Finding a crystal with a given elastic constant C44 among crystals of space group Pm-3m

The task: among 10 crystals of space group Pm-3m, find one with an elastic constant C44 of 94.67 GPa, give or take 5.00 GPa. Each candidate is calculated separately with MACE-MPA-0, using MACE. Earlier calculations give the mean nearest-neighbour distance for each candidate, as listed here.

| candidate | mean nearest-neighbour distance (Å) |
|---|---|
| ZrHf3N4 | 2.28 |
| Sr4SeS3 | 3.06 |
| Mn3AlC | 2.08 |
| Mg3ZnO4 | 2.14 |
| Zn8AgAu7 | 2.75 |
| YSc3N | 2.51 |
| In4CN3 | 2.35 |
| Sc3HfN4 | 2.25 |
| Ta3WC4 | 2.22 |
| Hf3VN4 | 2.23 |

For crystals of space group Pm-3m, earlier results show the mean nearest-neighbour distance and the elastic constant C44 mostly moving in opposite directions, so a larger mean nearest-neighbour distance suggests a lower elastic constant C44. That guides our choice.

1. Our first calculation is for Sr4SeS3, and it gives an elastic constant C44 of 25.42 GPa.
2. Since the result is too low, Zn8AgAu7 comes next. Its mean nearest-neighbour distance of 2.75 Å is smaller. The calculation gives 42.01 GPa.
3. Being below the target, the result points to a smaller mean nearest-neighbour distance. For In4CN3 (mean nearest-neighbour distance 2.35 Å), the calculation gave 90.61 GPa.

The result is close enough, so the search can stop here with this crystal.